## Picking a crystal by its volume per atom among crystals of space group I4/mmm

So we have 15 crystals of space group I4/mmm to pick from. Target volume per atom: 28.2 Å³, tolerance 0.5 Å³. Calculations are SevenNet-l3i5 in SevenNet, one crystal at a time. We don't have to calculate the mean atomic mass. It's already known for every candidate:

```
candidate      mean atomic mass (u)
Sc2AlGaN4                        30
Sb2O5                            46
Sr2MgN2                          46
Pd                              106
Sn                              119
Al3InN4                          31
Ba2SrHf4PbO12                    74
LaNi2P2                          64
Gd2TeO2                          95
YSc2In2N5                        48
HfAl2CN2                         45
MgCd2N2                          55
KFe2As2                          60
MgAl2O4                          20
Ca5S4O                           34
```

Earlier results for crystals of space group I4/mmm show a pattern. Those with a higher mean atomic mass mostly have a larger volume per atom. We use that to pick the next candidate.

The first run is Al3InN4, and it gives 9.8 Å³. The value is too low, so we move to a higher mean atomic mass. We take Sn (119 u) and get 28.1 Å³. That is within the tolerance of the target. So we have found it, after two runs.